This search runs through 9 films that contain tin, one calculation at a time, until one has a surface energy of 0.72 J/m², within 0.03 J/m². All calculations use MACE-MPA-0 in MACE 0.3.16.

Here is the mean nearest-neighbour distance for each candidate, as found in earlier calculations.

```
candidate         crystal structure    film  mean nearest-neighbour distance (Å)
Ni3Ag2Sn2(010)                   Cm  10.0 Å                                 2.55
AuPdSn8(010)                   C222  17.6 Å                                 2.82
SnO2(100)                    rutile   7.2 Å                                 2.05
MgSnO3(0001)                    R-3   4.8 Å                                 1.96
ZnAg2SnO4(010)                 C2/m   4.8 Å                                 2.02
SnCO4(100)                      I-4   7.3 Å                                 1.51
Mg3SnPb2Se6(010)               C2/m  18.5 Å                                 2.78
CuPtSn2(010)                   Pnnm  10.7 Å                                 2.66
SnPb4TeSe4(010)                 R3m   8.7 Å                                 2.88
```

Among films that contain tin, a larger mean nearest-neighbour distance has mostly gone together with a lower surface energy in earlier results, and the search makes use of this.

We start with ZnAg2SnO4(010). Its surface energy is 0.83 J/m². The result is above the target. Turning to a crystal with a larger mean nearest-neighbour distance, we pick SnO2(100) (2.05 Å) and get 1.15 J/m². Contrary to what the mean nearest-neighbour distance suggested, SnO2(100) takes the result further from the target. The rule of thumb has its limits, and we carry on. To bring the value down toward the target, we take CuPtSn2(010), with a larger mean nearest-neighbour distance of 2.66 Å. Its result is 0.72 J/m². That result lies within the tolerance, which makes this crystal the one being sought. The search ends after three runs.